Which of these 13 crystals that contain cadmium has an effective hole mass of 0.762 mₑ, within 0.020 mₑ? We'll check them one by one, using PBEsol in VASP. Here is what earlier calculations give for the minimum direct gap of each candidate.

| candidate | structure | minimum direct gap (eV) |
|---|---|---|
| Cd4Pb4SeS7 | Cm | 1.6 |
| Ba2CdSe2F2 | P-4m2 | 1.9 |
| Cd6SeS5 | Cm | 0.9 |
| CdPbTe2O6 | Pm | 1.7 |
| Be5CdTe6 | P31m | 2.3 |
| CdPb2Te2Se | P3m1 | 1.3 |
| MgZnCd2Se4 | P222_1 | 1.1 |
| CaMg2ZnCd2Se6 | Cm | 1.4 |
| MgCdO2 | I-42d | 1.1 |
| MgZnCd2Se4 | Cm | 1.0 |
| Al2CdS4 | spinel | 2.5 |
| KYCd2Cl8 | Cm | 3.1 |
| CdPb3Se3S | R3m | 0.3 |

Here is a useful trend. Among crystals that contain cadmium, when the minimum direct gap is larger, the effective hole mass is mostly larger too. Earlier results show this. We follow it. We start with KYCd2Cl8. Its effective hole mass comes out at 3.687 mₑ. That's above the target. We go for a smaller minimum direct gap: Cd6SeS5, with 0.9 eV. Result: 0.286 mₑ. Too low. So next we want a larger minimum direct gap. That's CdPb2Te2Se, at 1.3 eV. It gives 0.512 mₑ. The straight line through the last two results hits the target near 1.7 eV in minimum direct gap. Of the crystals left, CdPbTe2O6 is nearest, with 1.7 eV. It comes out at 0.672 mₑ. A linear estimate from the last two results says: minimum direct gap near 1.9 eV. The nearest candidate left is Ba2CdSe2F2, with 1.9 eV. Result: 0.762 mₑ. That does it. The value for Ba2CdSe2F2 is 0.762 mₑ, within range of 0.762 mₑ.